This section searches 8 crystals of space group R3 for a band gap of 1.9 eV, with a tolerance of 0.1 eV. Each candidate is calculated in turn with vdW-DF-cx using SIESTA.

The table below lists the mean nearest-neighbour distance of every candidate, taken from earlier calculations.

| candidate | mean nearest-neighbour distance (Å) |
|---|---|
| Al3GaO6 | 1.88 |
| GaIn3S6 | 2.52 |
| Sc2GaInSe6 | 2.63 |
| Sc2GaInS6 | 2.49 |
| Li2HfWO6 | 1.96 |
| TiAl3O6 | 1.89 |
| Sc2GaInO6 | 2.03 |
| Li2TiWO6 | 1.89 |

Among crystals of space group R3, a larger mean nearest-neighbour distance mostly goes with a smaller value of band gap, according to earlier results. The search makes use of this.

For Li2HfWO6, the first candidate, the calculation gives 3.0 eV.

This result is too high, so the next candidate has a larger mean nearest-neighbour distance: Sc2GaInO6, with 2.03 Å. It gives 3.0 eV.

Because the result is too high, Sc2GaInS6 is calculated next. Its mean nearest-neighbour distance of 2.49 Å is larger, and it yields 1.6 eV.

No untried candidate has a mean nearest-neighbour distance between 2.03 Å and 2.49 Å, which is the range that the guiding rule and the results so far indicate for the wanted crystal. The search therefore stops at this point. Its closest result was the value of 1.6 eV for Sc2GaInS6.